Selection among crystals that contain indium by minimum optical phonon frequency

Among 13 crystals that contain indium, a crystal is sought whose minimum optical phonon frequency is 71.58 cm⁻¹ ± 4.00 cm⁻¹. Candidates are calculated one by one with SevenNet-l3i5+D3(BJ) in SevenNet. The mean nearest-neighbour distance of each candidate is known from earlier calculations and is listed below.

```
candidate             mean nearest-neighbour distance (Å)
InS (P-6m2)                                          2.53
Na2InH4BrO4 (P4/nmm)                                 1.43
Ga3In3Se4S2 (Cm)                                     2.50
GaInS3 (R32)                                         2.48
NaInBr4 (P3m1)                                       2.86
InTe (P-6m2)                                         2.83
YSc2In3N6 (C2/m)                                     2.28
GaInB2N4 (P-42m)                                     1.74
In2PN (Pmc2_1)                                       2.27
GaInTe2 (P6_3mc)                                     2.70
Zn2AlIn3O8 (R-3m)                                    2.02
InSe (R3m)                                           2.66
ScInO3 (Cm)                                          2.07
```

For crystals that contain indium, earlier results indicate that the minimum optical phonon frequency is mostly lower where the mean nearest-neighbour distance is larger. The search uses this as a guide.

In2PN is calculated first. Its minimum optical phonon frequency is 58.61 cm⁻¹.

Too low. Next: ScInO3, with a smaller mean nearest-neighbour distance (2.07 Å). Result: 54.58 cm⁻¹.

The result for ScInO3 does not follow the rule of thumb and moves away from the target. The mean nearest-neighbour distance alone does not govern the outcome. The search continues. Since the value lies below the target, Zn2AlIn3O8 is chosen for its smaller mean nearest-neighbour distance of 2.02 Å. It yields 71.42 cm⁻¹.

With this result the crystal matches the target of 71.58 cm⁻¹ within the tolerance, and the search stops.